We want to find, among 9 crystals of space group R-3m that contain oxygen, one whose maximum zone-centre phonon frequency without LO shift is 403.5 cm⁻¹ to within 4.0 cm⁻¹. Each candidate is calculated in turn with r2SCAN in the unnamed code. Earlier calculations provide the bulk modulus of each candidate, and we list these values here.

\begin{tabular}{lr}
\hline
candidate & bulk modulus (GPa) \\
\hline
LiCoO2 & 164.32 \\
LaAgO2 & 99.15 \\
GaCuO2 & 174.84 \\
GaAgO2 & 160.33 \\
YCuO2 & 127.71 \\
Ti2CO & 238.46 \\
KBiO2 & 76.47 \\
CuBiO2 & 109.42 \\
InCuO2 & 140.47 \\
\hline
\end{tabular}

Earlier results help here. Among crystals of space group R-3m that contain oxygen, those whose bulk modulus is higher mostly have a maximum zone-centre phonon frequency without LO shift that is higher, and this guides the choice.

1. A first calculation for LaAgO2 yields a maximum zone-centre phonon frequency without LO shift of 575.4 cm⁻¹.
2. Being above the target, this points to a lower bulk modulus, so we try KBiO2 at 76.47 GPa. It yields 403.6 cm⁻¹.

The result agrees with 403.5 cm⁻¹ within the tolerance, so this is the crystal that was sought.